This search varies the biaxial strain in the (10-10) plane for AlBAsN (R3m). The target volume per atom is 12.76 Å³, within 0.03 Å³. Each run is a calculation with r2SCAN in GPAW. The choice of setting is limited to 0, +0.8, +1.6 and +2.4 %.

First run at 0 %. Result: 12.41 Å³. Result so far: too low. From physics, stretching a crystal usually gives it more volume. The search therefore continues with +0.8 %, which gives 12.58 Å³. A linear estimate from the last two runs gives about +1.65 %. The run is made at +1.6 %, the nearest setting. Result: 12.74 Å³. This matches 12.76 Å³ within the tolerance. The search stops after three runs.